# Biaxial strain in the (110) plane as a route to a target minimum direct gap in MgGa2GeN4 (I-4)

Calculations with PBEsol in VASP 6.6.1 are used to find at which biaxial strain in the (110) plane the minimum direct gap of MgGa2GeN4 (I-4) comes to 1.43 eV, within 0.03 eV. Runs could be performed at -1.5, 0, +1.5 and +3 % and at no other settings.

The first run, at 0 %, gives 1.96 eV. A second run at +1.5 % is needed, because the value is too high and one run does not reveal which way to move. It gives 1.70 eV. On a straight line through the two latest results, the target falls at about +3.1 %, and the run at +3 %, the nearest available setting, gives 1.42 eV. That result is within the tolerance, and no further runs were needed.